This study searches 13 crystals of space group Imm2 for a band gap of 2.249 eV within 0.100 eV. Each candidate is evaluated in turn with SCAN as implemented in VASP 6.6.1. The crystal structures had previously been relaxed with PBEsol. For each candidate, the mean atomic mass is available in advance and is shown below.

\begin{tabular}{lr}
\hline
candidate & mean atomic mass (u) \\
\hline
Cd2HgSeS2 & 94.75 \\
TaNbCr2O8 & 42.15 \\
NaLiC2 & 13.49 \\
BaSrPb2O6 & 73.53 \\
In3AsN2 & 74.57 \\
AlGaSb3As & 89.48 \\
GaIn2As2N & 77.20 \\
Hf3Sn3N8 & 71.69 \\
Ga3P2N & 47.52 \\
Si4GeSn & 50.61 \\
AlGaAuSb3 & 109.83 \\
Mg3Se2S & 43.82 \\
Al7As2P3N2 & 32.83 \\
\hline
\end{tabular}

For crystals of space group Imm2, earlier data suggest that the band gap is mostly smaller where the mean atomic mass is higher, which is used to direct the search.

GaIn2As2N is calculated first and gives 0.000 eV. As this falls short of the target, a crystal with a lower mean atomic mass is chosen next: Al7As2P3N2, with 32.83 u, which gives 0.633 eV. With the value too low, a lower mean atomic mass is sought, and NaLiC2 (13.49 u) is selected. It returns 3.727 eV. On the basis of the results obtained and the rule guiding the search, the sought crystal is expected to have a mean atomic mass between 13.49 u and 32.83 u. None of the remaining untested candidates falls within this interval, and the search therefore ends without a match after three runs. The closest result was obtained for NaLiC2, at 3.727 eV.